Which of the films with (100) faces has the wanted ionisation energy

Question: which of these 10 films with (100) faces reaches an ionisation energy of 6.28 eV, within 0.06 eV? I answer it by calculating candidates one by one with PBE+D3 in VASP. Before these calculations, I relaxed the crystal structures with PBE.

Earlier calculations give the band gap of each candidate, as listed below.

```
candidate       crystal structure    film  band gap (eV)
GaCuS2(100)                Pmn2_1   7.5 Å            1.2
Al2AsP(100)                 P-4m2  13.9 Å            0.9
AlGa2P3(100)                 Imm2  11.7 Å            1.2
Si2PbC3(100)                 Imm2   9.8 Å            0.2
AlGaInAs3(100)               Imm2   8.3 Å            1.0
Al2InAs2P(100)               Imm2   8.2 Å            1.2
Na4AgCl5(100)                Immm   8.0 Å            2.5
Mg2SnO4(100)                 Pbam  10.4 Å            1.7
SiO2(100)                P4_12_12   7.6 Å            5.5
SrI2(100)                    Pnma  18.9 Å            3.8
```

In earlier results for films with (100) faces, the ionisation energy is mostly higher when the band gap is larger. This tells me which candidate to try. My first choice is SiO2(100), which gives 8.01 eV. Too high. I move to a smaller band gap and choose Na4AgCl5(100) (2.5 eV), which gives 5.64 eV. Linear estimate: a band gap of about 3.3 eV. Among the remaining crystals SrI2(100) is closest, with 3.8 eV, and I find 6.27 eV. The result is within the tolerance, so this is the crystal I wanted.